The aim of this part of the work was to locate the pressure for which the density of Hf (hcp) equals 14.09 g/cm³ within a tolerance of 0.03 g/cm³. The calculations were carried out with PBEsol in VASP. Since runs are possible only at 0, 1.5, 3, 4.5 and 6 GPa, the answer is restricted to these values.

The search started from 0 GPa, which gives a value of 13.76 g/cm³. It is known that pressure raises the density. As the current result was too low, this pointed to 1.5 GPa as the next setting, and the run there gave 13.94 g/cm³. From a linear estimate through the previous two runs, the target should lie at about 2.8 GPa. The closest setting that can be used is 3 GPa, and it gives 14.11 g/cm³. The result is thus within the tolerance, and the search concluded after three runs in total.

The following table reports each of these runs in turn, following the order in which they were performed.

| pressure (GPa) | density (g/cm³) |
|---|---|
| 0 | 13.76 |
| 1.5 | 13.94 |
| 3 | 14.11 |